Which of the crystals of space group C2/m that contain copper has the wanted shear modulus?

The task is to find, among 10 crystals of space group C2/m that contain copper, a crystal whose shear modulus is 54.97 GPa to within 1.00 GPa. I run EAM calculations in LAMMPS for one candidate after another.

For each candidate, the volume per atom is known from earlier calculations and is given here.

| candidate | volume per atom (Å³) |
|---|---|
| NiCu6 | 11.753 |
| Co3NiCu2 | 11.295 |
| CoCu3 | 11.652 |
| Al2Cu2Pt | 13.811 |
| Cu5Pt | 11.774 |
| Al3Cu4 | 12.814 |
| CoCu2Ag | 13.326 |
| Co3Cu | 11.297 |
| NiCu7 | 11.770 |
| Ta4Co7Cu | 13.058 |

Among crystals of space group C2/m that contain copper, a larger volume per atom mostly goes with a lower shear modulus, as earlier results show. This tells me which candidate to try.

1. My first calculation is for Cu5Pt, and it gives 53.33 GPa.
2. That is too low, so I turn to a crystal with a smaller volume per atom: CoCu3, whose volume per atom is 11.652 Å³. It gives 55.12 GPa.

With this crystal I have found the one with 54.97 GPa, after two runs in all.